## Tuning the mean nearest-neighbour distance of PtSeS (single layer) through the share of Se replaced by Te

To find the share of Se replaced by Te at which PtSeS (single layer) has a mean nearest-neighbour distance of 2.45 Å, within 0.01 Å, a series of PBE calculations was run in Quantum ESPRESSO. Only the settings 0, 33.3, 66.7 and 100 % were available for the runs.

We start at 66.7 %, where the calculation yields 2.51 Å.

To learn which way the value moves, a second run is made at 100 %, since the result so far is too high. This run gives 2.54 Å.

From the last two runs, a linear estimate puts the target at about 0 %. The closest setting available is 0 %, and there the result is 2.45 Å.

The value is close enough to the target, and the search ends after three runs.